Target for this search: an in-plane stress of −4.906 GPa for CdO (rock salt), within 0.400 GPa, set by choosing the biaxial strain in the (001) plane. The runs are done with vdW-DF3-opt2 in Quantum ESPRESSO 7.5. The available settings are -2, -1, +1 and +2 %, and runs at settings in between are not possible.

A first run at +1 % comes out at 1.852 GPa. Our value at this stage is too high, and more stretching needs more tensile stress. The next setting is therefore −2 %, with a result of −4.683 GPa. Here the result falls within the tolerance around the target −4.906 GPa, and the search ends.